## Searching over the thickness of a film with (11-20) faces for a target mean nearest-neighbour distance in SiC (R-3m)

We look for the thickness of a film with (11-20) faces that brings the mean nearest-neighbour distance of SiC (R-3m) to 1.6700 Å, with a tolerance of 0.0009 Å, using Tersoff calculations in LAMMPS. The set of available settings is limited to 4.6, 6.2, 7.7 and 9.3 Å.

We start at 6.2 Å, which gives 1.6623 Å. That value is too low, but a single run does not show in which direction to move. A second run at 4.6 Å gives 1.6571 Å. This was the wrong direction. A run at 9.3 Å, on the other side, yields 1.6743 Å. The results at 6.2 Å and 9.3 Å bracket the target. A run at 7.7 Å, in between, gives 1.6703 Å. That is within the tolerance, so 7.7 Å is the answer, with a value of 1.6703 Å.